At which share of Se replaced by S does the band gap of MgCd4HgSe6 (Cm) come to 0.92 eV, within 0.03 eV? I tried to answer this with PBEsol calculations in VASP 6.6.1. The settings available to me were limited to 0, 33.3, 50, 83.3 and 100 %.

At 0 %, the result is 0.49 eV. Because I had started at an extreme setting and fallen short, there was only one direction left to go. I moved to 50 % and obtained 0.68 eV. Still not there, although the trend is right. A step further, to 83.3 %, gives 0.93 eV. That is close enough to the target of 0.92 eV, so the search ends after three runs.